**Lattice parameter a of Sn (I4_1/amd) as a function of share of Sn replaced by Si**

This search looks for the share of Sn replaced by Si at which the lattice parameter a of Sn (I4_1/amd) comes to 5.17 Å, to within 0.04 Å. PBEsol calculations, run in VASP 6.6.1. The grid of settings is fixed at 0, 25, 62.5, 75 and 100 %, so every run has to use one of these.

At 75 % the result is 5.05 Å.
Too low, and the direction is not yet known. Second run at 62.5 %: 5.16 Å.
This result is close enough to 5.17 Å, and the search ends.